# Finding the pressure that gives NbMo (Cmmm) a chosen volume per atom

The aim is to find the pressure at which NbMo (Cmmm) has a volume per atom of 16.413 Å³, within 0.050 Å³. The runs use PBE in GPAW. Calculations are available only at 0, 4, 8 and 16 GPa.

A first calculation at 8 GPa yields 16.169 Å³. The last result was too low. In general, pressure lowers the volume per atom. This led to 4 GPa as the next setting, with a result of 16.444 Å³. The value is within the tolerance of the target, so the search stopped. Interpolation between the runs gives exactly 16.413 Å³ at about 4.45 GPa.